We want to know the strain along a shortest lattice vector under uniaxial stress for which the density of states near the Fermi level of NbW2S6 (single layer) comes to 0.321 states/eV per atom within 0.003 states/eV per atom. Calculations with PBEsol, carried out in VASP, will tell us. The crystal structures used here had been relaxed beforehand with LDA. Keep in mind that runs are available only at -2.4, -1.2, 0, +1.2 and +2.4 %, so the answer has to be one of these values.

We begin with a run at +2.4 %, which gives 0.312 states/eV per atom. Run one took an extreme setting and fell short. Settings on one side are all that is left. Trying 0 % gives 0.349 states/eV per atom.

One of the runs at 0 % and +2.4 % is above the target and the other below, so we choose +1.2 % between them. The result is 0.327 states/eV per atom. Since +1.2 % and +2.4 % are neighbouring settings and neither of their results comes within the tolerance of the target, there is nothing left to try, even though the target of 0.321 states/eV per atom lies between them. We therefore record +1.2 %, with 0.327 states/eV per atom, as the closest setting, and note that linear interpolation puts the target at about +1.7 %.